We search for the biaxial strain in the (001) plane at which the minimum direct gap of GaP (zinc blende) reaches 1.825 eV within 0.030 eV, computing each run with AM05 in VASP. Runs are possible only at -1.6, -0.8, 0, +0.8 and +1.6 %, and the search therefore stays within this set.

We begin with a run at +0.8 %. It gives 1.749 eV. The result falls short of the target. We test -0.8 % to learn which way the value moves and get 1.925 eV. From a linear estimate through the last two points, the target lies at about +0.11 %. At the nearest setting, 0 %, we find 1.879 eV. No setting meets the tolerance. The results for 0 % and +0.8 %, which are neighbours, bracket the target of 1.825 eV. We report 0 %, with 1.879 eV, as the closest, and linear interpolation places the target near +0.33 %.